At what biaxial strain in the (001) plane does the volume per atom of ZrO2 (I4_1/amd) reach 14.32 Å³, to within 0.03 Å³? We answer this with calculations using PBE in GPAW. We are restricted to the settings -1.5, 0, +1.5 and +3 %, since runs are possible at these and at no others.

The first run, at 0 %, gives 14.46 Å³. As the current value is too high and stretching a crystal usually gives it more volume, the search moves to -1.5 %. This gives 14.30 Å³. We are within the tolerance, so the search is complete. By interpolation between the runs made, the value would equal 14.32 Å³ at roughly -1.31 %.